The question is which of 12 crystals of three elements has a quasiparticle mass enhancement of 1.40, within 0.10. I calculate the quasiparticle mass enhancement with PBEsol+DMFT in w2dynamics, one candidate at a time. The geometries come from an earlier relaxation with PBEsol. DMFT describes the paramagnet at 600 K.

From earlier calculations I already have the maximum lasting d-shell moment of every candidate. They are listed here.

| candidate | structure | max. lasting moment of a d shell (μB) |
|---|---|---|
| Hf2Nb4C3 | C2/m | 0.06 |
| TaV3C4 | Pm-3m | 0.12 |
| ZrV3C4 | Pm-3m | 0.17 |
| Sc2CoSn | P4/mmm | 0.44 |
| Fe3Co4Ni | P-6m2 | 1.43 |
| Co2NiAg | P4/mmm | 1.47 |
| CaCo2O6 | P-31m | 1.38 |
| PtIrMo6 | Pm-3 | 0.12 |
| BaTiSe3 | P4mm | 0.01 |
| Co2PdPt | Pmmm | 1.56 |
| Co6NiPd | Pmm2 | 0.89 |
| MgCo2Si | Heusler | 0.16 |

For crystals of three elements, earlier results link a larger maximum lasting d-shell moment to a larger quasiparticle mass enhancement in most cases. That guided which candidate I took.

The first candidate is TaV3C4, with a quasiparticle mass enhancement of 1.19. Since the result is below the target, I picked a crystal with a larger maximum lasting d-shell moment: ZrV3C4, at 0.17 μB. It gives 1.19. The value lies below the target, which points to a larger maximum lasting d-shell moment. The next candidate is Co6NiPd, with 0.89 μB, and it yields 2.28. A straight line through the last two points gives a target maximum lasting d-shell moment of roughly 0.31 μB. Among those left, Sc2CoSn is closest at 0.44 μB, and its result is 1.49. The result meets the target value 1.40, so this is the crystal I was looking for.